Biaxial strain in the (0001) plane needed for the target in-plane stress of BaAlGeH (P3m1)

At which biaxial strain in the (0001) plane does the in-plane stress of BaAlGeH (P3m1) come to 1.3 GPa, within 0.3 GPa? We answer this with PBEsol calculations in Quantum ESPRESSO 7.5. Calculations can be run at -2, -1, +1 and +2 % and at no other settings.

Run 1 at -1 % gives -1.4 GPa. So far the result is too low, and more stretching needs more tensile stress. The search therefore moves to +2 %, giving 2.5 GPa. By a straight line through the last two points, the target lies near +1.1 %. At +1 %, the closest available, the result is 1.3 GPa. This is close enough to the target, and the search ends after three runs.